A lattice parameter b of 5.8309 Å, within 0.0005 Å, was sought for GaInAsP (I2_12_12_1) by varying the share of Ga replaced by Al. All runs were performed with PET-OMat-S in UPET. The settings available for the runs are limited to 0, 25, 50, 75 and 100 %.

The first run, at 0 %, gave 5.8392 Å.

Since the first run, at the outermost setting, gave too high a value, only one direction was left open. Accordingly, 25 % was examined next, and 5.8357 Å was obtained.

According to a straight line through the two latest results, the target lies at about 59 %. At 50 %, the nearest possible setting, 5.8324 Å was obtained.

The direction proved correct but the step too small, and a further run at 100 % gave 5.8292 Å.

A linear estimate from the last two runs places the target near 73 %. The run was made at 75 %, the closest setting available, and gave 5.8307 Å.

The target of 5.8309 Å was thus met within the tolerance, and no further runs were made.